# Choice of a crystal among crystals of three elements by maximum zone-centre phonon frequency without LO shift

Among 10 crystals of three elements, which one reaches a maximum zone-centre phonon frequency without LO shift of 203 cm⁻¹ within 20 cm⁻¹? PET-MAD-S 1.6 calculations in UPET test one candidate at a time.

The mean nearest-neighbour distance of each candidate is known from earlier calculations and is listed below.

```
candidate,mean nearest-neighbour distance (Å)
Cu2AgSn (R-3m),2.67
RbHgCl3 (cubic perovskite),2.86
Hf2Mo3C5 (R-3m),2.21
Ga2SbP (R3m),2.44
Si3PbC4 (Amm2),1.93
Al3InAs4 (P-43m),2.49
In8Sb3P5 (Pm),2.60
K4CdSb2 (R-3m),3.19
LiAg2Sb (Heusler),2.91
Hf3C2N (I4/mmm),2.29
```

Among crystals of three elements, a larger mean nearest-neighbour distance has mostly gone with a lower maximum zone-centre phonon frequency without LO shift in earlier results, and the search uses this as a guide. The calculation for Ga2SbP comes first and yields 344 cm⁻¹. Since the value lies above the target, In8Sb3P5 is chosen next for its larger mean nearest-neighbour distance of 2.60 Å. It yields 317 cm⁻¹. To lower the result, a crystal with a larger mean nearest-neighbour distance is taken: RbHgCl3 (2.86 Å). Its result is 235 cm⁻¹. Drawing a straight line through the last two results gives a mean nearest-neighbour distance of about 2.96 Å. LiAg2Sb, with 2.91 Å, lies nearest and yields 215 cm⁻¹. The result lies within the tolerance, so this crystal is the one sought. The search took four runs.